We look for the biaxial strain in the (001) plane that brings the volume per atom of SnSiO4 (P2_1/c) to 9.83 Å³, allowing a deviation of 0.03 Å³. The runs are PET-OMAD-S calculations carried out in UPET 0.3.1. Calculations are available only at -2.4, -1.2, 0, +1.2 and +2.4 %, so the answer has to be chosen from among these settings.

The search opens with a run at +1.2 %, which gives 9.98 Å³.

The result up to now is too high. It is known that stretching a crystal usually gives it more volume, so the setting should be changed in that sense, and we therefore try 0 %, obtaining 9.82 Å³. Since this lies within the tolerance of the target value, we stop here, having made two runs in total.